Finding a target electronic permittivity among crystals of two elements

Which of 11 crystals of two elements has an electronic permittivity of 4.602, within 0.300? The electronic permittivity is calculated for one candidate at a time, with PBEsol in VASP. We start from earlier calculations. They give the following band gap for the candidates.

| candidate | structure | band gap (eV) |
|---|---|---|
| BaS | zinc blende | 2.67 |
| GeO2 | P6_3/mmc | 2.86 |
| BeSe | NiAs type | 0.43 |
| Si3N4 | P6_3/m | 4.18 |
| SiS2 | I-42d | 2.91 |
| MgTe | rock salt | 0.43 |
| AlN | P6_3/mmc | 3.34 |
| RbBr | CsCl type | 4.03 |
| CaF2 | Pnnm | 6.80 |
| Na2S | antifluorite | 2.42 |
| AsO2 | C2/c | 2.05 |

Earlier results for crystals of two elements show a trend. Those with a larger band gap mostly have a lower electronic permittivity. This guides the choice.

1. The search begins with CaF2. It gives 2.123.
2. That is too low. So a crystal with a smaller band gap comes next: Si3N4, whose band gap is 4.18 eV. It gives 4.305.

The result matches 4.602 within the tolerance. The search among the crystals stops here.